This section finds, by PBEsol calculations in VASP, the pressure at which the lattice parameter a of ZnS (zinc blende) comes within 0.0060 Å of 5.2440 Å. Calculations are available only at 0, 1.5, 3 and 6 GPa.

The first run, at 0 GPa, gives 5.3589 Å. The result is too high. The next setting, 3 GPa, was taken on the side indicated by the fact that pressure usually shortens the lattice parameters. It gave 5.2968 Å. The straight line through the previous two results meets the target at roughly 5.6 GPa, so the next run is at 6 GPa, the closest setting available. It gives 5.2433 Å. This satisfies the tolerance for the target value 5.2440 Å, and the search ends after three runs.